Finding the number of layers that gives WMoSe2S2 (Cm) a chosen electron affinity

This section looks for the number of layers that gives WMoSe2S2 (Cm) an electron affinity of 4.37 eV, allowing a tolerance of 0.01 eV. The calculations were carried out with LDA in SIESTA. The crystal structures had already been relaxed with r2SCAN+D3(BJ) before these calculations were done. Only a fixed set of settings was available for the calculations, namely 1, 2, 3 and 5 layers, so the answer has to be one of these.

At 2 layers, the first calculation gives 4.30 eV. This is too low. One result is not enough to tell which way to move, so a second run was done at 5 layers, and it gives 4.37 eV. This is within the tolerance, so the search ended here.